Using optB86b-vdW in VASP, I calculate the degree of spin polarisation near the Fermi level of 9 crystals that contain sulfur one by one until one comes to 71.9 %, within 2.0 %. For the structures themselves I relied on a prior relaxation with PBE+D3(BJ).

The mean atomic mass is known for all candidates. The table below shows it.

```
candidate	mean atomic mass (u)
VWTe2S2 (P-6m2)	92
V2Se3S (P3m1)	62
VSnSeS3 (P3m1)	57
VWSe3S (P3m1)	84
VSnTe2S2 (P-6m2)	81
VWS4 (P-6m2)	61
NbReSe2S2 (P3m1)	84
VSn2Se2S4 (P3m1)	64
VMoTe2S2 (P-6m2)	78
```

To pick candidates, I rely on what earlier results show for crystals that contain sulfur: those with a higher mean atomic mass mostly have a lower degree of spin polarisation near the Fermi level.

1. For VSnTe2S2, the first candidate, I get a degree of spin polarisation near the Fermi level of 17.9 %.
2. The result is below the target. I therefore choose VSnSeS3, with a lower mean atomic mass of 57 u, and get 71.9 %.

That fits 71.9 % within the tolerance, and the search ends after two runs.